Our target is a mean nearest-neighbour distance of 2.8701 Å for Ti (hcp), with a tolerance of 0.0004 Å. The setting we vary is the biaxial strain in the (0001) plane, and each run uses PBE in the unnamed plane-wave code. Only the settings 0, +0.5, +1 and +1.5 % can be used for runs.

The search begins with a run at 0 %, which gives 2.8784 Å. With the first result too high and the first setting already at the edge of the range, there is only one direction left to search. Running +0.5 % next gives 2.8753 Å. Drawing a straight line through the last two results, we expect the target near +1.34 %. We run the closest available setting, +1.5 %, and get 2.8701 Å. The result is within the tolerance, which ends the search.